# Looking for a target formation energy among crystals that contain niobium

We are looking for a crystal among 8 crystals that contain niobium with a formation energy of −1.2222 eV/atom, give or take 0.0700 eV/atom. Each candidate is calculated in turn with PBE in CP2K. Here is the mean nearest-neighbour distance of each candidate, taken from earlier calculations.

| candidate | mean nearest-neighbour distance (Å) |
|---|---|
| TiNbW2O8 (Pmmm) | 1.993 |
| TaNb2VC2 (Cm) | 2.123 |
| NbVW2Si4Ge4 (Pmmm) | 2.646 |
| TaNbCu2O6 (R3) | 1.976 |
| Zr2TaNbO8 (P-4m2) | 2.066 |
| SrTaNb2O6 (Amm2) | 2.065 |
| Ta3Nb2C5 (I4/mmm) | 2.231 |
| HfTa2Nb4N7 (C2/m) | 2.179 |

Among crystals that contain niobium, a larger mean nearest-neighbour distance has mostly gone together with a higher formation energy in earlier results, which helps guide the choice here.

First up is SrTaNb2O6, with a formation energy of −2.2748 eV/atom. To bring the value up, we choose a crystal with a larger mean nearest-neighbour distance, namely Ta3Nb2C5 (2.231 Å). The result is −0.6714 eV/atom. A linear estimate from the last two results points to a mean nearest-neighbour distance of roughly 2.174 Å. The closest remaining candidate is HfTa2Nb4N7, at 2.179 Å, which gives −1.2043 eV/atom. This is close enough to the target of −1.2222 eV/atom, so the search ends with this crystal after three runs.